AuPd (R-3m): biaxial strain in the (10-10) plane required for a target density

The density of AuPd (R-3m) is to be brought to 15.977 g/cm³ (tolerance 0.020 g/cm³) by varying the biaxial strain in the (10-10) plane. Each run uses PBEsol in Quantum ESPRESSO. Only the following settings are open for runs: 0, +1.2, +2.4 and +3.6 %.

At +1.2 % the first run gives 15.834 g/cm³. The value is too low. Stretching a crystal usually lowers its density, so the search moves to 0 %, which gives 15.981 g/cm³.

That meets the target 15.977 g/cm³ within tolerance. Search stopped after two runs. For exactly 15.977 g/cm³, interpolation gives about +0.03 %.